The search covered 11 films that contain gallium, and the aim was a band gap of 1.032 eV, within 0.060 eV. The band gap was obtained for each candidate in turn with WC in SIESTA.

The table below lists the mean nearest-neighbour distance of the candidates, taken from earlier calculations.

```
candidate         crystal structure                     film  mean nearest-neighbour distance (Å)
GaInPd(010)                       –   7 Å, Ga at the surface                               2.6977
GaCuSe2(110)                  I-42d                   11.9 Å                               2.3995
Ga2Se3(0001)                   R-3c                    8.8 Å                               2.5801
Nb3GaSi3As2(100)                  –  10 Å, Ga at the surface                               2.5816
GaInBi2(11-20)                 R-3m                    8.5 Å                               2.9879
GaAs(110)               zinc blende                    8.0 Å                               2.4572
Y3GaO6(0001)                      –  10 Å, Ga at the surface                               2.0711
GaBi(110)               zinc blende                    6.8 Å                               2.7604
AlGaInN3(100)                     –  10 Å, Ga at the surface                               1.9461
GaIn2P3(100)                  I-4m2                    4.0 Å                               2.4233
GaInAsP(11-20)                  R3m                    8.1 Å                               2.4506
```

Earlier results for films that contain gallium had shown that those with a larger mean nearest-neighbour distance mostly had a smaller band gap, and this guided the choice.

For Nb3GaSi3As2(100), the first candidate, the band gap was 0.000 eV. This was too low, so a crystal with a smaller mean nearest-neighbour distance was taken next: GaIn2P3(100), whose mean nearest-neighbour distance was 2.4233 Å. It gave 1.531 eV. By a linear estimate through the last two results, the target lay at a mean nearest-neighbour distance of about 2.4749 Å. Of those not yet calculated, GaAs(110), at 2.4572 Å, came closest. It gave 1.037 eV. This crystal matched the target, and the search was complete after three runs.